Screening crystals of four elements for a target maximum zone-centre phonon frequency without LO shift

The search covers 11 crystals of four elements and stops at one whose maximum zone-centre phonon frequency without LO shift is 250.76 cm⁻¹, within 20.00 cm⁻¹. Calculations use PET-OMat-S in UPET, one candidate per run.

For all candidates, the mean atomic mass is known beforehand:

```
candidate	structure	mean atomic mass (u)
MnFe2Ni7Pt2	Pmmm	80.6
Ga5In2Sb5As2	Cm	95.5
MgTi2CoO6	R3	27.5
Hf2Ti2C3N	R-3m	62.8
FeCoNi3Pt3	Pmm2	109.5
BaSrV2O6	P-6m2	42.3
ZrTiPt2Si2	Pmn2_1	97.6
Al2GaNi2Pt	Cmmm	72.7
TiFeBi2O6	R-3	61.8
Sc3In4BN8	P3m1	44.8
Ca2VSnO6	P4/mmm	34.6
```

Among crystals of four elements, a higher mean atomic mass mostly goes with a lower maximum zone-centre phonon frequency without LO shift, according to earlier results. This guides the choice of candidates.

1. The search starts with BaSrV2O6, which gives 666.88 cm⁻¹.
2. With the value too high, Al2GaNi2Pt follows, with a higher mean atomic mass of 72.7 u. It yields 343.85 cm⁻¹.
3. The linear estimate from the last two results is a mean atomic mass of about 81.5 u. The closest remaining candidate is MnFe2Ni7Pt2, with 80.6 u. It gives 264.30 cm⁻¹.

This crystal meets the target of 250.76 cm⁻¹, found after three runs.